The question here is at which biaxial strain in the (001) plane the volume per atom of Co9S8 (Fm-3m) reaches 13.512 Å³, within 0.030 Å³. We answer it with PBEsol calculations in VASP. Runs can only be done at the following settings: -2, -1, 0, +1 and +2 %.

The first run, at 0 %, gives 13.187 Å³.

Given that stretching a crystal usually gives it more volume, and with the last value too low, the search moves on to +2 %. That run gives 13.529 Å³. This is close enough to the target of 13.512 Å³, which ends the search after two runs.